The task is to tune the biaxial strain in the (001) plane for SnO (P4/nmm) until its mean nearest-neighbour distance is 2.2117 Å, give or take 0.0010 Å. Each run is an LDA calculation in SIESTA 5.4.2. The setting is limited to a fixed set. It can take -2.25, -1.5, -0.75 and 0 %, and nothing in between.

The search begins at 0 %, where the value is 2.2308 Å. We try -1.5 % next, because the value is too high and stretching a crystal usually moves its atoms apart. The run gives 2.2174 Å.

The linear estimate from the last two runs is about -2.14 %. We take -2.25 %, the closest available setting. The result is 2.2110 Å. This meets the target of 2.2117 Å. The search took three runs.